We seek the biaxial strain in the (110) plane for which the volume per atom of SnO2 (P4_2/mnm) equals 12.636 Å³ within 0.040 Å³. The calculations are done with PBEsol using the unnamed plane-wave code. Runs were possible only at the settings -1.2, 0, +1.2 and +2.4 %.

At 0 %, the calculation yields 12.176 Å³. The result so far is too low. It is known that stretching a crystal usually gives it more volume. The next run therefore uses +1.2 %. It gives 12.414 Å³. By a linear estimate, the target lies at roughly +2.3 %. The run is made at +2.4 %, the nearest available setting. It returns 12.655 Å³. This value meets the target of 12.636 Å³ within the tolerance. The search is complete.